The task is to identify, among 13 crystals of three elements, a crystal whose maximum atomic spin moment equals 3.807 μB within 0.100 μB. Calculations are performed with PBE in Quantum ESPRESSO for one candidate at a time. For each candidate, the mean nearest-neighbour distance is already known from previous calculations, as the table shows.

```
candidate  structure  mean nearest-neighbour distance (Å)
FeCoB2         I-4m2                                1.954
LiAl3Ni12     P4/mmm                                2.507
Mn2CdTe3       P-6m2                                2.926
CrAuO2          R-3m                                2.032
HfVO4         P2_1/m                                1.858
MgMnSe2        P-4m2                                2.546
PdRu4Si        P-6m2                                2.527
CdCoO2          Pmmm                                2.258
ScCrO3           R3c                                2.005
NbVC2          P-6m2                                2.137
FeNiIr2       P4/mmm                                2.620
FeCo3Ni4        P2/m                                2.489
CrFeO3           R32                                1.954
```

Earlier results for crystals of three elements show that those with a larger mean nearest-neighbour distance mostly also have a larger maximum atomic spin moment, and this guides the choice of the next candidate.

The search starts with ScCrO3, whose maximum atomic spin moment is calculated to be 2.385 μB.

This is too low, so the next candidate should have a larger mean nearest-neighbour distance. We choose CdCoO2, whose mean nearest-neighbour distance is 2.258 Å, and obtain 2.454 μB.

Since the result lies below the target, we turn to a crystal with a larger mean nearest-neighbour distance, namely FeNiIr2 at 2.620 Å. It gives 2.806 μB.

To raise the value toward the target, a crystal with a larger mean nearest-neighbour distance is chosen next: Mn2CdTe3, at 2.926 Å, which gives 4.179 μB.

In total, four runs were carried out, and the search ends without locating the wanted crystal. From the trend in the results and the guiding rule, its mean nearest-neighbour distance ought to lie between 2.620 Å and 2.926 Å, but the remaining candidates all fall outside this window. The nearest value found belongs to Mn2CdTe3 and amounts to 4.179 μB.